To see where the band gap of AlInAsP (P3m1) comes to 1.12 eV within 0.01 eV, I varied the biaxial strain in the (0001) plane and calculated each case with AM05 in VASP. Any run I do has to be at one of -0.75, 0, +0.75 and +1.5 %, as no other settings are possible.

I started at 0 % and got 1.22 eV.
Since the value was too high and one run says nothing about the direction, I checked +0.75 % too and found 1.18 eV.
A linear estimate from the two latest runs gives about +1.87 %. The nearest available setting is +1.5 %, and there the result was 1.12 eV.
This is close enough to 1.12 eV, and the search ended with that run.